### Working out the pressure needed for a given mean nearest-neighbour distance in KTcO4 (I4_1/a)

We wanted to find the pressure at which KTcO4 (I4_1/a) had a mean nearest-neighbour distance of 1.8644 Å, give or take 0.0030 Å. For that we ran PBE in the unnamed plane-wave code. Only the settings 0, 3, 6, 9 and 12 GPa are admissible for the calculations.

Our first try was at 0 GPa, which came out at 1.9198 Å. At this point the value was too high. We knew that pressure usually brings the atoms closer together, so we moved to 6 GPa, which gave 1.8764 Å.

We drew a straight line through the last two points, which hit the target near 7.7 GPa. We ran at 9 GPa, the closest setting we had, and got 1.8642 Å. This was close enough to 1.8644 Å, so no further runs were needed.